**Matching a wanted transverse speed of sound among crystals that contain nitrogen**

Goal: find which of 12 crystals that contain nitrogen has a transverse speed of sound of 3.3 km/s, within 0.1 km/s. Candidates are calculated one at a time with MACE-MPA-0 in MACE 0.3.16.

The mean atomic mass of each candidate is already known:

```
candidate  structure  mean atomic mass (u)
ZrHfN2          Fdd2                    74
Sc5AlN6        P-3m1                    28
HfTiCrN3        Imm2                    53
V3CN2           Amm2                    32
NbVN2          P-3m1                    43
YSc8InN10        P-1                    35
ZrCrN2         P-6m2                    43
Nb7MoN8         Pmm2                    54
Y2In3N5         R-3m                    59
In3BN4         P-43m                    51
AlGaB2N4       P-42m                    22
Hf3Ge3N8          Pm                    62
```

The choice is guided by earlier results for crystals that contain nitrogen: there, a higher mean atomic mass mostly means a lower transverse speed of sound.

We start with Nb7MoN8. Its transverse speed of sound comes out as 4.2 km/s.

This is too high, so next is a crystal with a higher mean atomic mass: Hf3Ge3N8, with 62 u. It gives 2.3 km/s.

A straight line through the last two results puts the target at a mean atomic mass of about 58 u. Of the remaining candidates, Y2In3N5 comes nearest (59 u) and gives 3.2 km/s.

This crystal fits the target within tolerance, so the search stops here.